Finding the biaxial strain in the (001) plane at which Ge7Sn (Cm) reaches a given volume per atom

Runs with PBE in CP2K 2026.2 were made to find the biaxial strain in the (001) plane at which Ge7Sn (Cm) had a volume per atom of 25.226 Å³, within 0.070 Å³. Calculations could be carried out only at -2, -1, 0 and +1 %.

At 0 %, the first run gave 25.717 Å³. Because stretching a crystal usually gives it more volume, a result that was too high indicated which side to search next. The workflow ran -2 % and obtained 25.007 Å³.

A linear estimate from the last two runs put the target at about -1.4 %, so the next run was made at the nearest available setting, -1 %. It gave 25.361 Å³. No setting satisfied the tolerance. The results for the neighbouring settings -2 % and -1 % enclosed the target of 25.226 Å³, and the closer one was for -1 %, at 25.361 Å³. A straight line through both results crossed the target at about -1.4 %.